For Mg2Si (antifluorite), we looked for the biaxial strain in the (001) plane at which the mean nearest-neighbour distance was 2.701 Å, give or take 0.002 Å. We ran PBEsol+D3(BJ) in SIESTA 5.4.2 at one setting after another. We restricted ourselves to -2.25, -1.5, -0.75 and 0 %, because no calculations could be carried out at any other setting.

As a starting point we chose 0 %. The result was 2.722 Å. At this point the value was too high. We knew that stretching a crystal usually moves its atoms apart, so we chose -0.75 % as the next setting, on the side that this pointed to. It gave 2.711 Å.

A straight line through the last two runs reached the target at about -1.43 %. The nearest setting available was -1.5 %, which gave 2.701 Å. That was close enough, and the search ended here.